### Search over biaxial strain in the (010) plane for a prescribed band gap of Al3GaO6 (Cm)

This section describes a search for the biaxial strain in the (010) plane that brings the band gap of Al3GaO6 (Cm) to 4.76 eV, within 0.03 eV. All runs use HSE06@PBE in GPAW. Prior to these calculations, all structures were relaxed with PBE. Calculations are available only at the following settings: 0, +1.5, +3 and +4.5 %.

The search begins at 0 %, where the result is 5.45 eV.

At the extreme setting used first, the computed value is too high. The remaining settings lie on a single side, and +3 % is taken next. It gives 5.00 eV.

On a linear estimate from the last two runs, the target lies near +4.6 %. The closest setting available is +4.5 %, and the result there is 4.76 eV.

The result matches the target within the tolerance, and the workflow stops after three runs.